The question here is which biaxial strain in the (10-10) plane brings the density of states near the Fermi level of ThHg2 (P6_3/mmc) to 0.32 states/eV per atom within 0.01 states/eV per atom. It is answered with r2SCAN calculations in the unnamed code. The choice is limited to -3.6, -2.4, -1.2 and 0 %, because runs were possible only at these settings.

At 0 %, the first calculation gives 0.30 states/eV per atom.

With the first run at the limit of the range and its value too low, only the settings on the far side were left to try. -2.4 % came next and gave 0.38 states/eV per atom.

With the target between the values at -2.4 % and 0 %, the next setting is -1.2 %, which gives 0.32 states/eV per atom.

The result lies close enough to 0.32 states/eV per atom to count as a match, and the search stopped here.